### Finding the pressure at which PtSnS4 (P2/m) reaches a target density

Our aim is to find the pressure at which PtSnS4 (P2/m) has a density of 6.437 g/cm³, within 0.030 g/cm³. To this end we carry out a series of PBE+D3(BJ) calculations in VASP. In answering this, we are restricted to the settings at which a run can be made, namely 0, 1, 2 and 4 GPa.

Starting at 4 GPa, we obtain 6.667 g/cm³.
To correct a value that is too high, we use the fact that pressure raises the density. It points to 1 GPa as the next setting, for which we find 6.285 g/cm³.
The straight line through the two most recent runs crosses the target at about 2.2 GPa. Taking the closest available setting, 2 GPa, we find 6.431 g/cm³.
The result therefore lies close enough to the target of 6.437 g/cm³, and we stop after three runs.